This part searches for a value of the biaxial strain in the (001) plane that brings the density of Y2Sc2AlInN6 (P2/m) to 5.777 g/cm³. Results within 0.020 g/cm³ count as a match. The method is PBEsol, and the program is VASP. We were limited to runs at -4.5, -3, -1.5 and 0 %.

At 0 %, the first run gives 5.636 g/cm³. So far the result is too low. Since stretching a crystal usually lowers its density, the next setting should be -3 %. The run with -3 % gives 5.898 g/cm³.

Following a straight line through the last two points, the target lies near -1.6 %. The next run is therefore at -1.5 %. It gives 5.764 g/cm³. At -1.5 %, the value is 5.764 g/cm³. This counts as a match for 5.777 g/cm³. In total, three runs were made.